We looked for a crystal among 9 crystals of two elements whose effective electron mass is 0.10 mₑ, within 0.01 mₑ, calculating one candidate at a time using PBEsol+D3(BJ) in PySCF 2.15.1. The geometries used here come from an earlier relaxation with PBEsol, not with the method that produced the tabulated values. The band gap of each candidate is known from earlier calculations and listed below.

```
candidate,structure,band gap (eV)
GaP,zinc blende,1.468
GaAs,zinc blende,0.342
ZnO,zinc blende,0.480
GaN,zinc blende,1.641
SiC,zinc blende,1.269
ZnS,zinc blende,1.990
AlN,wurtzite,4.189
ZnSe,zinc blende,1.133
KH,rock salt,3.110
```

Earlier data on crystals of two elements point the way here. Those with a larger band gap mostly show a larger effective electron mass. Starting with GaP, the calculated effective electron mass is 0.29 mₑ. The result lies above the target. We therefore moved to a smaller band gap and tried GaAs (0.342 eV), which gives 0.02 mₑ. A straight line through the last two results puts the target at a band gap of about 0.676 eV. Of the crystals left, ZnO comes nearest (0.480 eV), and it gives 0.10 mₑ. This crystal is the one we were looking for, so the search stops here.